Looking among crystals of two elements for one with the wanted density

Which of these 11 crystals of two elements has a density of 4.56 g/cm³, within 0.30 g/cm³? To find out, I calculate the density for one candidate at a time with PBE in the unnamed plane-wave code. The table below gives the known mean atomic mass of each candidate.

```
candidate    structure  mean atomic mass (u)
Zr2C          P4_2/mnm                 64.82
WGe               Pnma                128.24
Na2Ta           P6/mmm                 75.64
AlCu2           P4/mmm                 51.36
In2Te3            Imm2                122.49
Os2I             Pn-3m                169.12
La5N            P6/mmm                118.09
Sr2W              Pnnm                119.69
Re2B              Pnnm                127.74
Pd2Br             Pnnm                 97.58
GaP        zinc blende                 50.35
```

Among crystals of two elements, a higher mean atomic mass has mostly gone with a higher density in earlier results. That helped decide which candidate to try.

The first calculation, for Re2B, gave 17.05 g/cm³. Since the result is above the target, I moved to a lower mean atomic mass and took GaP (50.35 u), which gave 4.01 g/cm³. A linear estimate from the last two results points to a mean atomic mass of about 53.61 u. I took AlCu2, the nearest of those left with 51.36 u, and got 4.43 g/cm³. That matches the target of 4.56 g/cm³ within the tolerance, so this is the crystal I was looking for. It took three runs to find it.